## Finding the strain along [001] under uniaxial stress that gives AgPt3 (Cmmm) the wanted mean nearest-neighbour distance

Calculations with Quantum ESPRESSO at the PBEsol level are employed to determine the strain along [001] under uniaxial stress at which the mean nearest-neighbour distance of AgPt3 (Cmmm) equals 2.7326 Å within 0.0020 Å. Only the settings -1.5, -1, -0.5 and 0 % are accessible to the calculations, which restricts the comparison to these points.

The first run, at 0 %, gives 2.7468 Å. The result so far was too high, and since stretching a crystal usually moves its atoms apart, the next run used -0.5 %, which gave 2.7330 Å. The result is therefore close enough to the target, and the search concluded after two runs.